## Candidates for a given density of states near the Fermi level from crystals that contain ruthenium

The question is which of 14 crystals that contain ruthenium has a density of states near the Fermi level of 0.278 states/eV per atom, within 0.020 states/eV per atom. The density of states near the Fermi level is calculated one candidate at a time with r2SCAN in VASP.

The candidates and their mean nearest-neighbour distances, known from earlier calculations, are shown in the table below.

| candidate | structure | mean nearest-neighbour distance (Å) |
|---|---|---|
| Al3Cu3Ru4 | C2/m | 2.511 |
| CuRuMo2 | Cmmm | 2.675 |
| NiRu2 | CdI2 type | 2.602 |
| PtRu7 | Fmm2 | 2.646 |
| Al3Ru | R-3m | 2.608 |
| ThRu2Ge2 | I4/mmm | 2.612 |
| TiIrRuW | P4mm | 2.576 |
| CoPdPtRu | Pmmm | 2.700 |
| V2Ir3Ru3 | R-3m | 2.683 |
| KRu2BiO6 | Imm2 | 2.072 |
| HfTaRu4Si4 | P4/mmm | 2.459 |
| Ba2RuSnO6 | P4/mmm | 2.196 |
| IrRu5WMo | Amm2 | 2.681 |
| Ru3SnC | Pm-3m | 2.205 |

The choice of candidates follows a trend seen in earlier results for crystals that contain ruthenium. In these, a larger mean nearest-neighbour distance usually comes with a higher density of states near the Fermi level.

1. The calculation for V2Ir3Ru3 comes first. It yields 0.769 states/eV per atom.
2. This is too high. A crystal with a smaller mean nearest-neighbour distance is next: Ru3SnC, with 2.205 Å. It gives 0.280 states/eV per atom.

This crystal meets the requirement. The search ends after two runs.